## Identification of a crystal with a specified effective electron mass among crystals that contain chlorine

For 12 crystals that contain chlorine, the task is to find one whose effective electron mass equals 0.174 mₑ within 0.030 mₑ, by calculating the effective electron mass of single candidates in SIESTA with optB88-vdW. The following values of minimum direct gap were taken from earlier calculations on the candidates.

| candidate | minimum direct gap (eV) |
|---|---|
| CsGeI2Cl (Pmm2) | 0.788 |
| K2BrCl (C2/m) | 4.625 |
| Cs5Br2Cl3 (Immm) | 4.422 |
| ZrSnCl6 (P-31m) | 2.461 |
| Na4Br3Cl (Pm-3m) | 4.512 |
| HfNCl (R-3m) | 2.501 |
| Na2CuCl3 (P-3m1) | 1.964 |
| Na2SnCl6 (Fm-3m) | 1.703 |
| KCdCl3 (cubic perovskite) | 2.281 |
| CaMgCd2Cl8 (P2/m) | 3.740 |
| CaClF (P4/nmm) | 5.850 |
| Sb2Te2ICl (P3m1) | 0.639 |

In earlier results for crystals that contain chlorine, the minimum direct gap and the effective electron mass mostly rise together: a larger minimum direct gap goes with a larger effective electron mass. This trend is used in selecting the next candidate. The search begins with CaClF, giving 0.807 mₑ. Since the value was above the target, CaMgCd2Cl8 was tried next, with a smaller minimum direct gap of 3.740 eV. The result was 0.454 mₑ. A straight line through the last two results put the target at a minimum direct gap of about 2.066 eV. Of the remaining candidates, Na2CuCl3 came nearest (1.964 eV) and gave 0.370 mₑ. As the last result is too high, Na2SnCl6, with a smaller minimum direct gap (1.703 eV), was calculated next and gave 0.387 mₑ. This step, with Na2SnCl6, went the wrong way despite the rule of thumb, and the minimum direct gap alone clearly does not settle the matter. The search is continued. To bring the value down, the search moved to a smaller minimum direct gap: CsGeI2Cl, with 0.788 eV, gave 0.158 mₑ. A suitable crystal has been found in CsGeI2Cl, with 0.158 mₑ, after five runs in total.